Calculations with GPAW at the HSE06@PBE level were carried out candidate by candidate to find which of 10 crystals of space group P1 has a band gap of 2.278 eV within 0.100 eV. Structural relaxation preceded these calculations and was done with r2SCAN. Each candidate's mean atomic mass, known in advance, is listed below.

| candidate | mean atomic mass (u) |
|---|---|
| TaNbO5 | 50.55 |
| CdHg5Se6 | 132.43 |
| Al2Ga4AsP5 | 46.89 |
| MgZnSiGeN4 | 30.80 |
| CdAg2HgAs2S6 | 72.58 |
| Cd12TeSeS10 | 78.17 |
| Cs4GeSnI7Cl5 | 99.36 |
| CdHg5Te6 | 156.75 |
| Zn2Ag4Si2S7O | 53.68 |
| CdHg5S6 | 108.98 |

Among crystals of space group P1, a higher mean atomic mass has mostly gone with a smaller band gap in earlier results, and the choice of candidates is guided by this. For the first candidate, Zn2Ag4Si2S7O, the calculation gives 2.778 eV. The value lies above the target, and the next candidate, Cd12TeSeS10, has a higher mean atomic mass of 78.17 u. It yields 1.570 eV. On a linear estimate, the target should be met at a mean atomic mass near 63.82 u. CdAg2HgAs2S6, with a mean atomic mass of 72.58 u, is the nearest of the remaining crystals and gives 2.215 eV. As this value agrees with 2.278 eV within the tolerance, this is the crystal sought, and the search ends here.